## Selection of crystals that contain germanium by Debye temperature

Which of 12 crystals that contain germanium has a Debye temperature of 599 K, within a tolerance of 10 K? To answer this, the Debye temperature is computed for each candidate in turn with PW91 in VASP 6.6.1.

The table below gives the mean atomic mass, known in advance, for every candidate.

```
candidate     structure  mean atomic mass (u)
GeSe          rock salt                  75.8
GeS           rock salt                  52.3
HfPtGe     half-Heusler                 148.7
SiGe5             P-3m1                  65.2
GeSe                R3m                  75.8
ZrPtGe     half-Heusler                 119.6
Si7Ge8Sn          P-4m2                  56.0
Si6GeSn             R3m                  45.0
SiGe        zinc blende                  50.4
TiNiGe     half-Heusler                  59.7
GeSnO4             Cmmm                  42.6
SiGeO4             Cmmm                  27.5
```

For crystals that contain germanium, the Debye temperature has been found in most cases to decrease as the mean atomic mass increases, which informs the selection of the next candidate.

The first candidate is SiGe5, and its Debye temperature comes out at 360 K. Because this value is below the target, the next calculation concerns SiGeO4, whose mean atomic mass is lower, at 27.5 u. It returns 887 K. According to a straight line through the two most recent results, the target corresponds to a mean atomic mass of about 48.1 u. The candidate closest to this value is SiGe, with 50.4 u, and it produces 446 K. Joining the last two results by a straight line indicates a mean atomic mass of roughly 42.5 u for the target. The nearest remaining candidate is GeSnO4 (42.6 u), which gives 593 K. With this value the search is complete, as this crystal meets the requirement.